### Finding the biaxial strain in the (001) plane that gives Cu2AgPd (P4/mmm) the wanted in-plane stress

The task is to find the biaxial strain in the (001) plane at which the in-plane stress of Cu2AgPd (P4/mmm) reaches 0.4 GPa, within 0.1 GPa. We answer this with SevenNet-0 calculations in SevenNet 0.13.0. The available settings are -1.5, -0.75, +0.75 and +1.5 %. Nothing in between can be computed.

The first run, at -0.75 %, gives -0.6 GPa. A value that is too low has to be corrected, and because more stretching needs more tensile stress, the correction means going to +1.5 %. That run gives 0.8 GPa. A linear estimate from the last two runs points to about +0.86 %. We take +0.75 %, the closest available setting, and get 0.4 GPa. This value is close enough to the target, and we stop after three runs.